**Target band gap for AlGaSbP (Pmm2): a search over shear strain between [010] and [001]**

I search for the shear strain between [010] and [001] that brings the band gap of AlGaSbP (Pmm2) to 0.62 eV ± 0.01 eV, calculating with GLLB-SC in GPAW 26.7.0. Before these calculations, all structures were relaxed with PBEsol. Runs are available at 0, +2.25, +4.5 and +6.75 % and at no other settings.

Starting at 0 %, I get 0.68 eV.

My first run used the setting at one end of the range, and its result came out too high. That leaves only settings on one side, so I ran +4.5 % next, which gives 0.60 eV.

The results at 0 % and +4.5 % bracket the target. I try +2.25 % in between and get 0.66 eV.

I stop here without a hit. The target, 0.62 eV, falls between the results for the adjacent settings +2.25 % and +4.5 %, and neither result is close enough. I record +4.5 % as the closest, with 0.60 eV, and a linear estimate of about +3.8 % for the point where 0.62 eV would be reached.